## Finding the biaxial strain in the (0001) plane that gives GaAlN2 (P3m1) a chosen strain normal to the plane

At what biaxial strain in the (0001) plane does the strain normal to the plane of GaAlN2 (P3m1) come to 0.8 %, within 0.1 %? I answered this with PW91 calculations in GPAW. For this part of the report, the only settings that could be modelled were -1.5, -0.75, +0.75 and +1.5 %.

Starting at +0.75 % gives a value of -0.4 %. It is known that a crystal that is stretched in a plane usually gets thinner across it. As the result up to this point was too low, this pointed towards -0.75 %, which gave 0.4 %.

A linear estimate based on the last two runs gives about -1.50 %. The nearest available setting is -1.5 %, and there the result is 0.8 %. This lies close enough to the target of 0.8 %, and the search was therefore stopped after three runs.